We look for the uniaxial strain along x that brings the energy above the undeformed crystal of SnO (P4/nmm) to 2.9 meV/atom, allowing a deviation of 0.2 meV/atom. Each run uses PBE+D3(BJ) in the unnamed code. Keep in mind that the crystal can be computed at -3, -2.4, -1.8, -1.2 and -0.6 % only.

We start at -1.8 %. The result is 1.7 meV/atom.

It is known that the energy rises as the crystal is deformed further. Since the value so far is too low, this points the search toward -2.4 %, and that setting gives 3.0 meV/atom. The search is therefore complete after two runs, with the result within the tolerance.